This page tracks a search through 13 crystals of space group P6_3/mmc for a volume per atom of 10.70 Å³ within 1.00 Å³, with each candidate calculated separately in the unnamed code at the PBE level. We already have the mean atomic mass for all candidates, and it is listed here.

| candidate | mean atomic mass (u) |
|---|---|
| Sn | 119 |
| AlSbSe3 | 77 |
| Mg3Br | 38 |
| Mg3Re | 65 |
| TaHO2 | 53 |
| Sr3Ru | 91 |
| AlTl3 | 160 |
| SnSe3 | 89 |
| GaSb2 | 104 |
| Ru3P | 84 |
| Lu | 175 |
| KMo2 | 77 |
| GaB2 | 30 |

For crystals of space group P6_3/mmc, earlier results suggest that the mean atomic mass and the volume per atom mostly rise together, so those with a higher mean atomic mass tend to have a larger volume per atom. This guides the choice.

1. Starting with Sr3Ru, the volume per atom is 39.32 Å³.
2. Because the result is too high, we choose GaB2 next, whose mean atomic mass of 30 u is lower. Its value is 11.13 Å³.

Since the result agrees with the target value, 10.70 Å³, within the tolerance, this is the crystal we wanted.